This entry records a search for the pressure that brings the volume per atom of H9C14NO (P2_1/c) to 7.668 Å³, with a tolerance of 0.050 Å³. Each run uses r2SCAN+D4 in the unnamed plane-wave code. Runs can be carried out at 0, 1.5, 3, 4.5 and 6 GPa, and nowhere in between.

The search begins at 1.5 GPa, which gives 8.509 Å³. At this stage the result is too high. It is known that pressure lowers the volume per atom, so the search moved to 4.5 GPa, which gave 7.771 Å³. This moved towards the target but fell short. A run further on, at 6 GPa, gives 7.527 Å³. The target of 7.668 Å³ falls between the results of two adjacent settings, 4.5 GPa and 6 GPa, and no available setting lies between these. Neither result is within the tolerance. The best available is 4.5 GPa, giving 7.771 Å³, and a straight-line estimate places the target near 5.1 GPa.